**The pressure at which GeSe (rock salt) reaches the wanted lattice parameter a**

In this part we want to find the pressure at which the lattice parameter a of GeSe (rock salt) reaches 5.4597 Å, within 0.0050 Å. To answer this we ran calculations with PBEsol in VASP 6.6.1. Only the settings 0, 1, 2 and 4 GPa were possible for the runs.

The first run, at 0 GPa, gives 5.5613 Å. Our current value is too high. From physics we expect that pressure usually shortens the lattice parameters. Following that, we chose 2 GPa, and it gave 5.5089 Å.

Following a straight line through the two latest points, the target should be at roughly 3.9 GPa. At 4 GPa, the closest setting available, we get 5.4625 Å. We stopped here, since this result is within the tolerance. In total the search took three runs.